Which of these 8 crystals of three elements has an elastic constant C11 of 197.30 GPa, to within 7.00 GPa? We find out by calculating candidates one after another with PBEsol in Quantum ESPRESSO 7.5. For each candidate, the mean nearest-neighbour distance from earlier calculations is listed below.

| candidate | structure | mean nearest-neighbour distance (Å) |
|---|---|---|
| MgRh2O4 | spinel | 2.0186 |
| GaInP2 | R3m | 2.4036 |
| ScGaN2 | R-3m | 2.1624 |
| La3TlC | Pm-3m | 2.7979 |
| SrAg2Ge2 | I4/mmm | 2.7099 |
| TiAl2Ru | F-43m | 2.6390 |
| Al2CdS4 | spinel | 2.4332 |
| NaPN2 | I-42d | 1.8355 |

For crystals of three elements, earlier results point to a trend: as the mean nearest-neighbour distance goes up, the elastic constant C11 mostly goes down. So a larger mean nearest-neighbour distance suggests a lower elastic constant C11, and we pick accordingly.

Our first run is on NaPN2, which gives 290.78 GPa.

Above target, so on to ScGaN2, where the mean nearest-neighbour distance is larger (2.1624 Å). It gives 429.74 GPa.

ScGaN2 moved us further from the target, contrary to the rule of thumb. So mean nearest-neighbour distance alone does not decide it, and we continue. Since the value is too high, we try La3TlC, which has a larger mean nearest-neighbour distance of 2.7979 Å. Result: 114.04 GPa.

The straight line through the two most recent results hits the target at about 2.6303 Å in mean nearest-neighbour distance. Nearest remaining is TiAl2Ru, at 2.6390 Å, giving 192.90 GPa.

This is the crystal we were looking for, so the search stops after four runs.